### A crystal with the wanted ionisation energy among films that contain sulfur

The task is to find, among 10 films that contain sulfur, one whose ionisation energy is 3.28 eV, within 0.10 eV. I calculate candidates one by one with r2SCAN in GPAW.

From earlier calculations, the candidates have the following values of mean nearest-neighbour distance.

| candidate | crystal structure | film | mean nearest-neighbour distance (Å) |
|---|---|---|---|
| MgS(10-10) | wurtzite | 10.5 Å | 2.39 |
| Na2S(111) | antifluorite | 11.3 Å | 2.81 |
| Cd3Se2S(100) | I-4m2 | 6.5 Å | 2.55 |
| BaS(001) | rock salt | 9.6 Å | 3.17 |
| Rb2S(111) | antifluorite | 9.0 Å | 3.36 |
| KCrS2(11-20) | R-3m | 7.2 Å | 2.53 |
| GeSnSeS(11-20) | R3m | 4.0 Å | 2.54 |
| AlGaS3(010) | Cc | 9.6 Å | 2.23 |
| Li2S(110) | antifluorite | 8.1 Å | 2.41 |
| K2S(111) | antifluorite | 12.7 Å | 3.20 |

The choice follows a trend from earlier results for films that contain sulfur: a larger mean nearest-neighbour distance mostly comes with a lower ionisation energy.

KCrS2(11-20) goes first, at 3.78 eV. Too high, so I move to a larger mean nearest-neighbour distance. Cd3Se2S(100) has 2.55 Å and comes out at 5.90 eV. Against the rule of thumb, Cd3Se2S(100) takes me further from the target. Clearly more than the mean nearest-neighbour distance matters. Since the result lies above the target, I pick Rb2S(111), whose mean nearest-neighbour distance is larger at 3.36 Å. It gives 2.99 eV. A linear estimate places the target at a mean nearest-neighbour distance near 3.28 Å. Among the remaining crystals, K2S(111) with 3.20 Å is closest. It gives 3.32 eV. This lies within the tolerance, so the search ends with this crystal after four runs.